Using VASP 6.6.1 with r2SCAN, we search for the shear strain between [001] and [110] at which the mean nearest-neighbour distance of La2TlCdAg4 (P4/mmm) equals 3.055 Å to within 0.004 Å. Only the following settings can be computed: 0, +1.8, +3.6 and +5.4 %.

Our starting point is 0 %. There the result is 3.111 Å.

Too high at the first, end-of-range setting. That leaves settings on one side only. The next, +1.8 %, gives 3.082 Å.

Fitting a straight line to the last two points, we expect the target at roughly +3.5 %. The closest available choice, +3.6 %, yields 3.054 Å.

The result is within the tolerance of the target value, so no further runs are needed. In total the search took three runs.